# Search over biaxial strain in the (001) plane for a target density of Nb (bcc)

The aim is to find the biaxial strain in the (001) plane at which Nb (bcc) has a density of 8.779 g/cm³ to within 0.010 g/cm³. Each run is a PBEsol calculation in Quantum ESPRESSO. No settings other than -1, 0, +1 and +2 % can be run.

The first run, at +2 %, gives 8.639 g/cm³.
Because stretching a crystal usually lowers its density, a value that is too low points to +1 % as the next setting. That run gives 8.707 g/cm³.
A straight line through the last two results puts the target near -0.1 %. We run the nearest available setting, 0 %, and get 8.783 g/cm³.
With the result this close to 8.779 g/cm³, within the tolerance, no further runs are needed. The search took three runs.